I ask which of 10 films that contain aluminium has a band gap of 3.933 eV, within 0.100 eV, and calculate the band gap for one candidate at a time with r2SCAN in the unnamed plane-wave code. The mean nearest-neighbour distance of each candidate is known from earlier calculations and is listed below.

| candidate | crystal structure | film | mean nearest-neighbour distance (Å) |
|---|---|---|---|
| Al3As2P(11-20) | P3m1 | 4.0 Å | 2.339 |
| Al2GaP3(11-20) | P3m1 | 3.9 Å | 2.280 |
| AlGaAsP(010) | Cm | 17.7 Å | 2.375 |
| AlCu(001) | – | 13 Å, Cu at the surface | 2.467 |
| Al4Cu3(100) | C2/m | 8.7 Å | 2.565 |
| Al2GaIn2P5(11-20) | R3m | 8.0 Å | 2.374 |
| Al2O3(11-20) | R-3c | 7.2 Å | 1.815 |
| AlInSbAs(11-20) | P3m1 | 10.8 Å | 2.542 |
| Al5As3P2(11-20) | R3m | 6.0 Å | 2.385 |
| Zn2Al7(10-10) | P-31m | 8.5 Å | 2.695 |

I choose candidates with the help of earlier results for films that contain aluminium: in these, the mean nearest-neighbour distance and the band gap mostly move in opposite directions, so a larger mean nearest-neighbour distance points to a smaller band gap.

I start with Al2GaP3(11-20) and obtain 2.506 eV.

Too low. I therefore pick Al2O3(11-20), whose mean nearest-neighbour distance is smaller at 1.815 Å, and obtain 3.987 eV.

This is the crystal I was looking for.